# The density of Pb2SeS (R-3m) as a function of biaxial strain in the (0001) plane

The aim was to find the biaxial strain in the (0001) plane at which Pb2SeS (R-3m) has a density of 7.501 g/cm³, to within 0.010 g/cm³, using rev-vdW-DF2 calculations in CP2K 2026.2. The available runs are restricted to 0, +1.5, +3 and +4.5 %, and intermediate settings were not computed.

Starting at +4.5 %, we obtain 7.200 g/cm³. So far the result is too low. Because stretching a crystal usually lowers its density, the search continued with +3 % and obtained 7.290 g/cm³.

A linear estimate from the last two runs points to about −0.5 %. We used 0 %, as near to this as possible, and found 7.499 g/cm³. The result falls within the tolerance, so no further runs are needed. In total the search took three runs.